This search looked for the share of I replaced by Cl that brought the band gap of Bi2I5Br (single layer) to 3.141 eV, within 0.060 eV, using PBEsol calculations in SIESTA 5.4.2. The settings open to the runs were limited to 0, 40, 60, 80 and 100 %.

At 60 %, the first result was 2.689 eV. Since the result was too low and a single run did not show the direction, 0 % was tried next. The value there was 2.553 eV.

The direction proved wrong, and the search went to 80 % on the other side, where the value was 2.961 eV. The step had been in the right direction but too short. A run at 100 %, further along, gave 3.259 eV. No setting met the target. The target of 3.141 eV lay between the results for the neighbouring settings 80 % and 100 %, but neither result was within the tolerance. The closest was 100 %, with 3.259 eV. A straight line between the two results reaches the target at about 92 %.